## Searching crystals of space group P2_1 for a crystal with a target minimum optical phonon frequency

Goal: a minimum optical phonon frequency of 59.5 cm⁻¹ (tolerance 4.0 cm⁻¹) among 16 crystals of space group P2_1. Method: PET-OMat-S in UPET, one candidate per run.

From earlier calculations I already have the bulk modulus for every candidate, as shown in the following table.

| candidate | bulk modulus (GPa) |
|---|---|
| GaRu2Bi | 137.0 |
| FeMoGe2 | 146.7 |
| CoPdSiGe | 127.7 |
| FeNiSi2 | 206.4 |
| NbMnSn2 | 84.7 |
| Ru2SiGe | 178.6 |
| NiRuSi2 | 211.3 |
| HfMoO4 | 215.3 |
| PdMoSi2 | 165.2 |
| ZnTl2Cl4 | 8.4 |
| Fe2SiGe | 175.8 |
| FeCoSiGe | 176.8 |
| CrMoSi2 | 185.1 |
| Al2CoRu | 171.5 |
| Ni2TeCS2 | 76.0 |
| Ni2SiGe | 144.0 |

Earlier results for crystals of space group P2_1 show that those with a higher bulk modulus mostly have a higher minimum optical phonon frequency. I use this to guide the choice.

My first calculation was for Al2CoRu. It gave 100.9 cm⁻¹. To bring the value down, I picked CoPdSiGe, with a lower bulk modulus (127.7 GPa), and got 95.5 cm⁻¹. Since the value exceeds the target, I took Ni2TeCS2, whose bulk modulus is lower at 76.0 GPa. The result was 49.3 cm⁻¹. From a straight line through the last two results, the target lies at a bulk modulus of about 87.4 GPa. The run for NbMnSn2, the nearest remaining candidate at 84.7 GPa, gave 59.1 cm⁻¹. This is the crystal the search was meant to find, and no further candidates need checking.